The search is for a crystal among 9 crystals of space group P-6m2 whose density of states near the Fermi level is 0.211 states/eV per atom, within 0.020 states/eV per atom. Candidates are calculated one at a time with MS2 in GPAW. The structures entering these calculations are those obtained earlier by relaxation with r2SCAN. The candidates and their known mean atomic masses are as follows.

```
candidate  mean atomic mass (u)
GaBC                       30.8
In2CdGeO6                  51.1
NbCrAlC                    46.0
AgAu2Sn                   155.1
TaCo6Mo                    78.8
InBC                       45.9
TaVCo6                     73.2
HfTaC2                     95.9
AlBC                       16.6
```

Earlier results for crystals of space group P-6m2 show that those with a higher mean atomic mass mostly have a higher density of states near the Fermi level. This relation guides the choice among the candidates.

First, AgAu2Sn is calculated. Its density of states near the Fermi level comes out as 0.501 states/eV per atom.

The value exceeds the target, so the search moves to a lower mean atomic mass, taking TaCo6Mo (78.8 u). Its result is 0.842 states/eV per atom.

The result for TaCo6Mo moved away from the target, against the rule of thumb, so the mean atomic mass is not all that counts. The search goes on. To bring the value down, a crystal with a lower mean atomic mass is needed. AlBC, with 16.6 u, gives 0.162 states/eV per atom.

By a linear estimate, a mean atomic mass of about 21.1 u should meet the target. Among the remaining crystals, GaBC lies nearest with 30.8 u. Its result is 0.213 states/eV per atom.

This crystal is therefore the one sought, and the search ends.